At which biaxial strain in the (001) plane would the mean nearest-neighbour distance of Sr2TiNbO6 (P4/mmm) come to 2.1528 Å, within 0.0010 Å? We answered this with PET-OMat-S runs in UPET. Only the settings -1, -0.5, 0, +0.5 and +1 % were accessible to the calculations.

The first run, at 0 %, gave 2.1678 Å. The result so far was too high. It is known that stretching a crystal usually moves its atoms apart, so -1 % was chosen next and gave 2.1521 Å. That result lay close enough to the target of 2.1528 Å, so no further runs were made. Interpolating between runs, exactly 2.1528 Å would have been reached at about -0.955 %.